This section looks for a crystal among 11 crystals of space group C2 whose band gap is 3.700 eV, give or take 0.200 eV. Candidates are calculated one by one with PBEsol in GPAW.

Earlier calculations give the mean nearest-neighbour distance of each candidate, as listed below.

| candidate | mean nearest-neighbour distance (Å) |
|---|---|
| Ti2SiGe3 | 2.589 |
| ZrHfTi2Si6Ge2 | 2.605 |
| ZrSi2O6 | 1.668 |
| Te11Se | 2.838 |
| Al2Cu2SeS3 | 2.289 |
| Si3SnO8 | 1.660 |
| Ta2ZnO6 | 1.884 |
| Mo3SiGe5 | 2.609 |
| ZrHf3Si6Ge2 | 2.648 |
| Al2In4Sb3As3 | 2.579 |
| Ga2Cu2TeS3 | 2.324 |

For crystals of space group C2, a larger mean nearest-neighbour distance has mostly gone along with a smaller band gap in earlier results. That trend guides which candidate to try. We begin with Al2Cu2SeS3, whose band gap comes out as 1.472 eV. The last result is too low, which points to a crystal with a smaller mean nearest-neighbour distance. For Ta2ZnO6, with 1.884 Å, we get 3.818 eV. That makes it the crystal the search was after, and it ends after two runs.